### Minimum direct gap of AlAs (zinc blende) as a function of strain along [111] under uniaxial stress

The aim is to establish the strain along [111] under uniaxial stress for which the minimum direct gap of AlAs (zinc blende) lies within 0.010 eV of 1.682 eV. To this end, runs at several settings were made with PBEsol in VASP. The available settings are restricted to 0, +0.75, +1.5 and +2.25 %, and no intermediate values can be computed.

The first run, at 0 %, gives 1.896 eV. The next run uses +0.75 % and gives 1.833 eV. It was chosen because the first run, at a setting at one end of the range, had given a value that was too high, which left only settings on one side. A straight line through the last two runs reaches the target at about +2.55 %. The nearest available setting is +2.25 %, which gives 1.687 eV. This result agrees with the target of 1.682 eV within the tolerance, and the search ends after three runs.